Finding the strain along [010] under uniaxial stress that gives As2Se3 (C2/m) a chosen volume per atom

We want to know at which strain along [010] under uniaxial stress the volume per atom of As2Se3 (C2/m) reaches 23.86 Å³, within 0.01 Å³. We answer this with r2SCAN+D3(BJ) calculations in VASP 6.6.1. Runs are available at -2, -1, 0, +1 and +2 % and at no other settings.

We begin at 0 % and obtain 23.98 Å³.

The value obtained so far is too high. Since stretching a crystal usually gives it more volume, the next run uses -1 %, which gives 23.93 Å³.

A straight line through the last two runs reaches the target at about -2.4 %. The nearest available setting is -2 %, which gives 23.86 Å³.

That is within the tolerance, and the search stops here, after three runs in total.